# Searching crystals that contain copper for a desired maximum zone-centre phonon frequency without LO shift

Using BEEF-vdW in VASP 6.6.1, we went through 11 crystals that contain copper one candidate at a time, looking for one with a maximum zone-centre phonon frequency without LO shift of 532.1 cm⁻¹, within 7.0 cm⁻¹. Each candidate's mean nearest-neighbour distance is already available from earlier calculations, and we list these values here.

```
candidate,mean nearest-neighbour distance (Å)
Ti3Cu (Pm-3n),2.5764
CuPd2Ge (Heusler),2.6712
Hf3CuN4 (Pm-3m),2.2481
TiZnCu2Se2S2 (Fmm2),2.3545
Cu2Ir (CdI2 type),2.6035
Cu2Rh (CdI2 type),2.6022
TaCu2 (P6/mmm),2.5362
TiCu2 (P6/mmm),2.5057
BaSrCu2S2F2 (P4mm),2.4964
TaCuRu2 (Heusler),2.6684
Cu2Mo (P6/mmm),2.4898
```

Earlier results for crystals that contain copper show that those with a larger mean nearest-neighbour distance mostly have a lower maximum zone-centre phonon frequency without LO shift, and we use this to guide the choice among them.

We begin with TiCu2, whose maximum zone-centre phonon frequency without LO shift comes out at 234.3 cm⁻¹. The result falls short of the target, which points to a smaller mean nearest-neighbour distance. We therefore take Hf3CuN4 (2.2481 Å) and obtain 532.5 cm⁻¹. This meets the target of 532.1 cm⁻¹ within the tolerance, so the search ends with this crystal.